Search for a target formation energy among crystals of space group P4/mmm

This section looks for a formation energy of -1.72 eV/atom, to within 0.06 eV/atom, among 10 crystals of space group P4/mmm. The formation energy of each candidate is computed separately with PBEsol in GPAW 26.7.0. Values of the mean nearest-neighbour distance for all candidates were available from earlier calculations and are collected below.

| candidate | mean nearest-neighbour distance (Å) |
|---|---|
| Ge2Pb2TeSe2S | 2.8708 |
| SrCuO2 | 2.1131 |
| CsMg4P3 | 2.7101 |
| ZrMoN2 | 2.2046 |
| AgIr3 | 2.6795 |
| Sr5AlIn4 | 3.4328 |
| RbLaHf2S6 | 2.6464 |
| BaSrZr2O6 | 2.2462 |
| SrCaW2S6 | 2.5180 |
| BaSnTeO2 | 2.5123 |

Since earlier results for crystals of space group P4/mmm mostly pair a larger mean nearest-neighbour distance with a higher formation energy, the candidates are chosen accordingly. The search begins with Ge2Pb2TeSe2S. Its formation energy is -0.24 eV/atom. This lies above the target. With its smaller mean nearest-neighbour distance of 2.2046 Å, ZrMoN2 is calculated next and gives -1.10 eV/atom. This is too high, so a crystal with a smaller mean nearest-neighbour distance is next: SrCuO2, with a mean nearest-neighbour distance of 2.1131 Å. It gives -1.76 eV/atom. This meets the target: SrCuO2, at -1.76 eV/atom.